Finding the strain along [0001] under uniaxial stress that gives B6P (R-3m) a chosen maximum zone-centre phonon frequency without LO shift

At what strain along [0001] under uniaxial stress does the maximum zone-centre phonon frequency without LO shift of B6P (R-3m) come to 1034.83 cm⁻¹, within 1.00 cm⁻¹? Calculations with PBE in VASP answer this. The available settings are limited to -0.5, 0, +0.5 and +1 %.

Starting at 0 %, the result is 1042.47 cm⁻¹. Too high so far. To see which way the value moves, we make a second run at +1 %, which gives 1028.04 cm⁻¹. A straight line through the last two runs reaches the target at about +0.53 %. The nearest setting available is +0.5 %, which gives 1035.32 cm⁻¹. The result falls within the tolerance, so the search is finished after three runs.